The aim is a density of 8.64 g/cm³ (tolerance 0.01 g/cm³) for Ti3Ta3Al2C4 (P3m1), to be reached by adjusting the biaxial strain in the (10-10) plane. All runs are carried out with MACE 0.3.16 at the MACE-MPA-0 level. Runs are limited to the following settings: -1, -0.5, 0, +0.5 and +1 %.

The first run, at 0 %, gives 8.53 g/cm³.

The current value being too low, the next setting is taken on the side indicated by the fact that stretching a crystal usually lowers its density. At -1 %, 8.64 g/cm³ is found. With this result inside the tolerance, the search is complete after two runs.